**Searching among crystals of space group F-43m for a set value of Young's modulus**

Among 14 crystals of space group F-43m, which one has a Young's modulus of 245 GPa? The tolerance is 7 GPa. Candidates are calculated one after another with rigid-ion Morse in LAMMPS.

The candidates and their mean nearest-neighbour distances, known from earlier calculations, are shown in the table below.

| candidate | mean nearest-neighbour distance (Å) |
|---|---|
| Mg4TiSnO8 | 1.923 |
| MgSc4ZnO8 | 2.057 |
| Mg4SiSnO8 | 1.850 |
| TiZn4SiO8 | 1.808 |
| BaSrZrGeO6 | 2.121 |
| BaSrTiSnO6 | 2.157 |
| CaMgCr4O8 | 2.030 |
| SiGeO4 | 1.627 |
| ZrSiO4 | 1.678 |
| MgCr4NiO8 | 1.983 |
| TiGeO4 | 1.729 |
| MgAl4CoO8 | 1.916 |
| BaSrZrSnO6 | 2.227 |
| GeSnO4 | 1.751 |

Earlier results for crystals of space group F-43m show that those with a larger mean nearest-neighbour distance mostly have a higher Young's modulus. This trend guides the choice of candidates. We start with MgCr4NiO8. The calculation gives 195 GPa. The target is higher than this result. A candidate with a larger mean nearest-neighbour distance is therefore chosen. BaSrZrGeO6, at 2.121 Å, gives 244 GPa. This crystal fulfils the target of 245 GPa. The search is complete.